At what pressure does the lattice parameter a of Si2SnO6 (C222) come to 5.131 Å, within 0.003 Å? Calculations with r2SCAN in VASP answer this. The available settings are limited to 0, 2.5, 5 and 7.5 GPa.

At 0 GPa, the first calculation yields 5.186 Å. Our current value is too high, and pressure usually shortens the lattice parameters. The search therefore moves to 2.5 GPa, which gives 5.164 Å. The step was in the right direction, so we keep going and run at 7.5 GPa. The result is 5.129 Å. That is within the tolerance, so the search ends here. Between the runs, the value would pass exactly 5.131 Å at about 7.21 GPa, judging by interpolation.